### Sc2AlBiO6 (R3): reaching a target effective hole mass by varying the shear strain between [11-20] and [0001]

For Sc2AlBiO6 (R3), the task is to find the shear strain between [11-20] and [0001] at which the effective hole mass comes to 3.129 mₑ, give or take 0.010 mₑ. The runs were done with PBE in CP2K. One thing to be aware of is that the setting cannot be varied freely. Runs are possible at 0, +2.25, +4.5 and +6.75 % and at no other values.

At +4.5 %, the starting point, the result is 3.224 mₑ. The value is too high, but a single run cannot show which way the setting should change. A second run at +6.75 % gives 3.131 mₑ. That is within the tolerance, so the search stops here.